# Search among crystals of space group P6_3/mmc for a specified elastic constant C12

Among 12 crystals of space group P6_3/mmc, a crystal with an elastic constant C12 of 55 GPa (tolerance 5 GPa) is sought. Candidates are calculated one after the other with r2SCAN+rVV10 using the unnamed code. The mean nearest-neighbour distance of each candidate is known from earlier calculations and is listed in the following table.

```
candidate  mean nearest-neighbour distance (Å)
MoB2                                     1.934
GaP                                      2.239
WO2                                      2.033
WB2                                      1.934
WTe2                                     2.723
TaB2                                     1.953
WSe2                                     2.530
TaSe2                                    2.594
MoSe2                                    2.528
WS2                                      2.407
MoTe2                                    2.721
Ba3BPO3                                  2.138
```

Among crystals of space group P6_3/mmc, those with a larger mean nearest-neighbour distance have mostly been found to have a lower elastic constant C12. The choice is guided accordingly. Starting with MoB2, the result is 136 GPa. The value exceeds the target. Next, GaP is chosen for its larger mean nearest-neighbour distance (2.239 Å), and 98 GPa is obtained. A straight line through the last two results puts the target at a mean nearest-neighbour distance of about 2.584 Å. Of the remaining candidates, TaSe2 comes nearest (2.594 Å) and gives 56 GPa. The target, 55 GPa, is met by this crystal, which is therefore the one sought.